Search over the biaxial strain in the (001) plane for a desired minimum direct gap of La2Ti2O7 (Fd-3m)

We want to find the biaxial strain in the (001) plane at which La2Ti2O7 (Fd-3m) has a minimum direct gap of 2.710 eV, allowing a tolerance of 0.010 eV. The calculations use PBE in VASP 6.6.1. We were able to run the calculations at 0, +1, +2 and +3 %, and at no other settings.

We begin at 0 %, which yields 2.808 eV.

Since the value from the first run is too high and that run already used the end of the range, every remaining candidate lies on one side. The next candidate, +2 %, gives 2.618 eV.

A straight line through the last two runs reaches the target at about +1.0 %. The nearest available setting is +1 %, which gives 2.715 eV.

This is within the tolerance, and the search ends with three runs in total.

The runs are gathered below in the order they were performed.

\begin{tabular}{lr}
\hline
strain (\%) & minimum direct gap (eV) \\
\hline
0 & 2.808 \\
2 & 2.618 \\
1 & 2.715 \\
\hline
\end{tabular}